To see where the density of ZnSiAsP (R3m) comes to 3.980 g/cm³ within 0.010 g/cm³, I varied the biaxial strain in the (0001) plane and calculated each case with SevenNet-l3i5 in SevenNet. Of all the settings, only -3, -2, -1 and 0 % are open to me for runs.

The first calculation was at 0 %. It came out at 3.957 g/cm³. The last result was too low, and since stretching a crystal usually lowers its density, -1 % was the sensible next setting. That run gave 4.006 g/cm³. I could not find a setting within the tolerance. The target, 3.980 g/cm³, lies between what I got for -1 % and for 0 %, which are next to each other in the list. 0 % is closer, with 3.957 g/cm³, and linear interpolation suggests the target would be reached near -0.5 %.